## Mean nearest-neighbour distance of AlInP2 (P-4m2) as a function of biaxial strain in the (001) plane

At which biaxial strain in the (001) plane does the mean nearest-neighbour distance of AlInP2 (P-4m2) reach 2.446 Å, within 0.001 Å? PBE calculations in VASP 6.6.1 are used to find out. Only -1, -0.5, 0, +0.5 and +1 % can be used as settings for the runs.

The search begins at 0 %, with a result of 2.442 Å. The search moves to +1 %, because the value is too low and stretching a crystal usually moves its atoms apart. The result there is 2.451 Å.

The last two runs, joined by a straight line, point to about +0.44 %. At +0.5 %, the nearest setting available, the result is 2.446 Å. With the result this close to 2.446 Å, within the tolerance, no further runs are needed. The search took three runs.